This search concerns Li4AgF5 (R-3m). We want its volume per atom to come to 9.63 Å³, within 0.02 Å³, by choosing the biaxial strain in the (0001) plane. Each setting is calculated with PET-MAD-S 1.6 in UPET 0.3.1. Only a fixed set of settings is available. These are 0, +1, +2 and +3 %.

At 0 %, the first run gives 9.21 Å³. So far the result is too low. Since stretching a crystal usually gives it more volume, we move to +1 %. The result is 9.35 Å³.

By a straight line through the last two points, the target lies at about +3.0 %. We run at +3 %, the nearest setting. This gives 9.63 Å³. The tolerance is met. The search took three runs in total.